### Search among crystals of three elements for a target maximum zone-centre phonon frequency without LO shift

Among 11 crystals of three elements, I searched for one with a maximum zone-centre phonon frequency without LO shift within 30 cm⁻¹ of 193 cm⁻¹, calculating the candidates one at a time with MACE-MPA-0 in MACE. The following table shows, for every candidate, the volume per atom known from earlier calculations.

```
candidate          volume per atom (Å³)
ZrCo2H4 (I4_1/a)                    7.6
Ta2MoSi6 (I4/mmm)                  14.1
Hg2SeS (P-4m2)                     29.1
AuPd3Sn4 (C2/m)                    21.5
Zr3Sn3N8 (Imm2)                    13.8
CoNi2Ru (R3m)                      11.9
Hf3Nb3C5 (Cm)                      12.9
LaAl3Ag2 (P6/mmm)                  20.0
InFe3Rh4 (Pmmm)                    14.6
Ta4Al11Ru (C222)                   15.4
BaNb6O16 (Amm2)                    13.8
```

For crystals of three elements, earlier results indicate that a larger volume per atom mostly goes with a smaller value of maximum zone-centre phonon frequency without LO shift, and I chose the candidates with this in mind.

My first calculation was for ZrCo2H4. The result is 1429 cm⁻¹.

That is too high, so I turned next to a crystal with a larger volume per atom: AuPd3Sn4, whose volume per atom is 21.5 Å³. It gives 184 cm⁻¹.

This meets the target: AuPd3Sn4 gives 184 cm⁻¹, after two runs in all.